Which of 9 crystals of space group P6/mmm has a shear modulus of 78.9 GPa, within 4.0 GPa? We calculate the shear modulus one candidate at a time with MACE-MPA-0 in MACE 0.3.16. We start from the formation energy of the candidates, which earlier calculations provide and the following table shows.

```json
[
  {"candidate": "MgCo6Sn6", "formation energy (eV/atom)": -0.0504},
  {"candidate": "BaGe5", "formation energy (eV/atom)": -0.1559},
  {"candidate": "NbCo6Ge6", "formation energy (eV/atom)": -0.2238},
  {"candidate": "ScFe5", "formation energy (eV/atom)": -0.0591},
  {"candidate": "AlB2", "formation energy (eV/atom)": -0.0653},
  {"candidate": "HfCo3C2", "formation energy (eV/atom)": -0.1650},
  {"candidate": "BaLi9Co2", "formation energy (eV/atom)": 0.2533},
  {"candidate": "Al2Mo", "formation energy (eV/atom)": -0.1373},
  {"candidate": "HfCo6Si6", "formation energy (eV/atom)": -0.5612}
]
```

Earlier results on crystals of space group P6/mmm guide the search. In that group, crystals whose formation energy is higher mostly have a lower shear modulus.

The search begins with HfCo6Si6 and obtains 108.5 GPa. Too high, so we turn to a higher formation energy and pick NbCo6Ge6 (-0.2238 eV/atom). The result is 77.0 GPa. This meets the target 78.9 GPa, so this crystal is the one we look for. The search ends after two runs.